Determination of the share of Nb replaced by Ta yielding a specified lattice parameter c for Nb3WO8 (C2/m)

A lattice parameter c of 4.9517 Å, within 0.0003 Å, was sought for Nb3WO8 (C2/m) by varying the share of Nb replaced by Ta. All runs were performed with r2SCAN in the unnamed plane-wave code. The settings available for the runs are limited to 0, 33.3, 66.7 and 100 %.

The calculation at 66.7 %, the first of the series, gave 4.9549 Å.

As the value was too high and the direction of change was not yet known, a second run was made at 0 %. It gave 4.9515 Å. With this, the target was reached to within the tolerance after two runs in total.